How to pick, from films that contain aluminium, a crystal with a chosen ionisation energy

The task is to pick, from 11 films that contain aluminium, the one whose ionisation energy is 5.9 eV within 0.1 eV. We work through the candidates one by one, using HSE06 in the unnamed plane-wave code. The structures used here were relaxed beforehand with r2SCAN, another method. Before we start, it helps to look at the band gap of each candidate, which is known from earlier calculations.

```json
[
  {"candidate": "Al2CuAsSe2(100)", "crystal structure": "I-4m2", "film": "3.9 Å", "band gap (eV)": 1.816},
  {"candidate": "AlN(110)", "crystal structure": "zinc blende", "film": "13.9 Å", "band gap (eV)": 3.957},
  {"candidate": "AlGa4As5(11-20)", "crystal structure": "R3m", "film": "8.0 Å", "band gap (eV)": 1.677},
  {"candidate": "AlInP2(11-20)", "crystal structure": "R3m", "film": "8.0 Å", "band gap (eV)": 2.110},
  {"candidate": "AlP(10-10)", "crystal structure": "wurtzite", "film": "6.7 Å", "band gap (eV)": 2.603},
  {"candidate": "AlGa2In2Sb5(11-20)", "crystal structure": "R3m", "film": "9.0 Å", "band gap (eV)": 1.262},
  {"candidate": "Al3InBAs5(11-20)", "crystal structure": "R3m", "film": "7.9 Å", "band gap (eV)": 1.591},
  {"candidate": "Al3GaP2N2(11-20)", "crystal structure": "P3m1", "film": "8.7 Å", "band gap (eV)": 1.876},
  {"candidate": "AlGa2InSb4(11-20)", "crystal structure": "R3m", "film": "11.0 Å", "band gap (eV)": 1.080},
  {"candidate": "BaAlGeF(101)", "crystal structure": "P4/nmm", "film": "11.6 Å", "band gap (eV)": 0.211},
  {"candidate": "GaAlN2(11-20)", "crystal structure": "R3m", "film": "4.7 Å", "band gap (eV)": 2.554}
]
```

Earlier results for films that contain aluminium show that those with a larger band gap mostly have a higher ionisation energy. We can use this to guide our choice.

Our first calculation is for Al3GaP2N2(11-20), with a result of 5.5 eV.

Since the value falls short, we look for a larger band gap. AlInP2(11-20) has 2.110 eV, and its result is 5.9 eV.

This lies within the tolerance, so the search ends with this crystal.